The volume per atom of Zn2CdTeS2 (P3m1) depends on the biaxial strain in the (11-20) plane. We look for the biaxial strain in the (11-20) plane at which it equals 24.25 Å³, within 0.03 Å³. All runs use Stillinger-Weber in LAMMPS 22 Jul 2025. The calculations are limited to the settings -1, -0.5, 0, +0.5 and +1 %.

Step 1: run at 0 %. The value is 24.12 Å³. We have a value that is too low. It is known that stretching a crystal usually gives it more volume. That points the search toward +1 %. With +1 % we obtain 24.41 Å³. The linear estimate is +0.45 %. Of the available settings, +0.5 % is nearest. It yields 24.26 Å³. This is within the tolerance. The search ends here.